### Finding a target minimum direct gap among crystals that contain gallium

Search among 8 crystals that contain gallium for a minimum direct gap of 0.7 eV, tolerance 0.1 eV. Each candidate run separately with r2SCAN in VASP 6.6.1. Structures were relaxed beforehand with a different method, PBE.

Table of candidates with their known mean atomic mass:

```
candidate   structure  mean atomic mass (u)
AlGaTeO6      P-42_1m                  35.6
YGa2N3           P3m1                  45.1
AlGaSbP           R3m                  62.4
AlGa3Se6           Cm                  71.0
Ga3In2AsP4       Imm2                  63.8
Zn3GaInO6         R3m                  43.3
AlGaO3            R-3                  28.9
Sc3GaO6            R3                  30.1
```

We pick using a trend seen before in crystals that contain gallium. Those with a higher mean atomic mass mostly have a smaller minimum direct gap. The trend is not assumed beyond crystals that contain gallium. First calculation, YGa2N3: 1.8 eV. The value is too high. With a higher mean atomic mass of 62.4 u, AlGaSbP is next and gives 0.7 eV. This crystal is the one we wanted. Search done after two runs.